This search goes through 11 crystals of three elements to find a minimum direct gap of 4.68 eV, within 0.20 eV. One candidate is calculated at a time, using SCAN in VASP. The structures come from an earlier relaxation with PBEsol.

The table below gives the mean atomic mass of each candidate, known in advance.

| candidate | structure | mean atomic mass (u) |
|---|---|---|
| AgTcO4 | I4_1/a | 45 |
| SrCaH4 | Pmc2_1 | 22 |
| K4BeP2 | R-3m | 32 |
| AlGaO3 | R3c | 29 |
| SiGeO4 | C222_1 | 27 |
| ZrGeO4 | P-4m2 | 38 |
| CdSnO3 | Cm | 56 |
| GaSb4N5 | R3m | 63 |
| Ge2SnO6 | C222 | 40 |
| LuTlS2 | R-3m | 111 |
| AlIn3Sb4 | P-43m | 107 |

For crystals of three elements, earlier results show that the minimum direct gap is mostly smaller where the mean atomic mass is higher. This helps in choosing which candidate to try.

The search starts with AlIn3Sb4, which gives 0.23 eV. The result is below the target. A crystal with a lower mean atomic mass is next, SiGeO4 at 27 u, and it gives 4.98 eV. By a linear estimate from the last two results, the target lies near a mean atomic mass of 32 u. The closest candidate left is K4BeP2 (32 u). It gives 1.64 eV. Too low. The search moves to a lower mean atomic mass and takes AlGaO3 (29 u). Its result is 4.68 eV. This crystal is the one that was looked for, and the search ends after four runs.